The question is at which pressure the mean nearest-neighbour distance of Al3CoNiCu (Cmcm) equals 2.3989 Å, to within 0.0020 Å. It is answered by r2SCAN calculations carried out in the unnamed code. Runs are available only at the following settings: 0, 3, 6 and 9 GPa.

The first run is made at 0 GPa and gives 2.4343 Å. As pressure usually brings the atoms closer together, a value that is too high indicates on which side to continue. The next run uses 3 GPa and yields 2.4214 Å.

Assuming a linear dependence between the last two runs gives 8.2 GPa. The closest setting available, 9 GPa, yields 2.3982 Å. This value lies within the tolerance around the target of 2.3989 Å, so the search stops here.